Screening crystals of space group P3m1 by minimum optical phonon frequency

Task: find, among 9 crystals of space group P3m1, a crystal whose minimum optical phonon frequency is 68.0 cm⁻¹ (tolerance 4.0 cm⁻¹). Method: PBEsol, program: VASP, one candidate per run.

The table gives the mean nearest-neighbour distance of the candidates, taken from earlier calculations.

```
candidate  mean nearest-neighbour distance (Å)
AlIn2Bi3                                 2.826
Hf2TiC2N                                 2.218
TiCrN                                    1.975
MgZnCd4S6                                2.454
Zn6TeS5                                  2.339
Sn2PbC3                                  2.190
CaZn3O4                                  1.993
Cd2TeSe                                  2.683
CdHgS2                                   2.534
```

Among crystals of space group P3m1, a larger mean nearest-neighbour distance has mostly gone with a lower minimum optical phonon frequency in earlier results. The search uses this as a guide. We start with Cd2TeSe. The result is 31.2 cm⁻¹. The last result is too low, so the next candidate has a smaller mean nearest-neighbour distance: CdHgS2, with 2.534 Å. It gives 32.7 cm⁻¹. The value is below the target. The next candidate, Zn6TeS5, has a smaller mean nearest-neighbour distance of 2.339 Å and yields 26.6 cm⁻¹. The rule of thumb fails for Zn6TeS5, whose result moved away from the target. So the mean nearest-neighbour distance is not sufficient as a guide, and the search proceeds. To raise the result, Sn2PbC3 is taken next, with a smaller mean nearest-neighbour distance of 2.190 Å. It gives 66.3 cm⁻¹. The tolerance is met, and the search ends with this crystal.